Finding a crystal with a chosen linear thermal expansion coefficient at 300 K among crystals that contain titanium

Problem: among 8 crystals that contain titanium, find one with a linear thermal expansion coefficient at 300 K within 0.10 ×10⁻⁶/K of 8.05 ×10⁻⁶/K. Method: PBEsol, in VASP, calculating one candidate after another. Before the search, we gather the bulk modulus of each candidate from earlier calculations into a table.

| candidate | structure | bulk modulus (GPa) |
|---|---|---|
| ZrTi2C3 | Immm | 250.3 |
| TiNiSi | half-Heusler | 170.7 |
| MgTiS3 | R-3 | 79.1 |
| TiOs | CsCl type | 270.4 |
| TiMo | CsCl type | 186.9 |
| Hf3TiNi4Sn4 | P-43m | 139.5 |
| TiC | rock salt | 266.6 |
| Hf2TiC3 | Immm | 254.6 |

For crystals that contain titanium, earlier results suggest that the linear thermal expansion coefficient at 300 K tends to be smaller when the bulk modulus is higher. We let this guide the search.

Our first choice is TiNiSi, which gives 7.12 ×10⁻⁶/K.

The value falls short, which points to a crystal with a lower bulk modulus. For Hf3TiNi4Sn4 (bulk modulus 139.5 GPa) the calculation yields 8.09 ×10⁻⁶/K.

We have found the crystal we were looking for, which ends the search.